Sought: the biaxial strain in the (001) plane at which the band gap of YSc2Al3N6 (C2/m) reaches 0.825 eV, within 0.001 eV. This is answered by calculations with LDA in CP2K 2026.2. Relaxation of the structures was done earlier, with PBEsol, a different method. Runs can be performed at the following settings only: -2, -1, 0, +1 and +2 %.

At +2 %, the first result is 0.827 eV.

The result from the first run, made at one end of the settings, is too high. The search is thus confined to one side, and 0 % follows. The value obtained is 0.813 eV.

The target lies between the results at 0 % and +2 %. Next, +1 % is run, between the two, giving 0.825 eV.

The target is reached within the tolerance, and the search is stopped.